In this example, the question is at which biaxial strain in the (001) plane the minimum direct gap of ZrHfTi2O8 (C222) reaches 2.237 eV, within 0.005 eV. To answer it, we run calculations with PBEsol in VASP 6.6.1. You cannot pick any value you like here. Runs are possible at -1.5, -0.75, 0, +0.75 and +1.5 %, and at no other settings.

As a first run, we take −0.75 %. This gives 2.215 eV.

Too low so far. One run is not enough to tell the direction, so the next calculation is at −1.5 %, giving 2.184 eV.

A straight line through the last two runs reaches the target at about −0.22 %. The nearest available setting is 0 %, which gives 2.240 eV.

This result is close enough to the target of 2.237 eV, and the search stops here after three runs.